Using LAK in VASP, we searched for the pressure at which the band gap of KScTi2O6 (Pmm2) came to 3.759 eV, within 0.008 eV. The crystal structures used here had been relaxed beforehand with PBEsol. The only settings at which runs could be carried out were 0, 5, 10 and 15 GPa.

A first run was made at 0 GPa. It gave 3.606 eV.

Since the first run had been at the end of the available settings and its value was too low, the remaining candidates all lay on one side. Running 5 GPa next gave 3.643 eV.

The last step had gone in the right direction but not far enough, so the next run was at 10 GPa, further on. This gave 3.698 eV.

A straight line through the last two runs reached the target at about 15.5 GPa. The nearest available setting was 15 GPa, which gave 3.763 eV.

The result was within the tolerance, and the search ended here after four runs.